Among 9 crystals that contain molybdenum, which one has a formation energy of -0.3101 eV/atom, within 0.0400 eV/atom? PBEsol calculations in VASP are run for one candidate at a time. From earlier calculations, the candidates have the following values of mean nearest-neighbour distance.

| candidate | structure | mean nearest-neighbour distance (Å) |
|---|---|---|
| Fe2NiMo2Si4 | P3m1 | 2.33 |
| Ag3Ir3W4Mo2 | Pm | 2.71 |
| ZrMoSiC | R3m | 2.29 |
| Hf2Mo3C5 | R-3m | 2.20 |
| ZrTiMo4N6 | P-3m1 | 2.16 |
| CoPtMo2 | P3m1 | 2.60 |
| RuMoP | P-62m | 2.41 |
| W3MoSi8 | Cmmm | 2.59 |
| HfTiMo2N2 | Pm | 2.10 |

Among crystals that contain molybdenum, those with a larger mean nearest-neighbour distance mostly have a higher formation energy. The search uses this. CoPtMo2 is calculated first. It gives 0.0875 eV/atom. This is too high. The next candidate is RuMoP, whose mean nearest-neighbour distance is smaller, at 2.41 Å. It gives -0.2976 eV/atom. This is the one that was looked for, with the target of -0.3101 eV/atom met.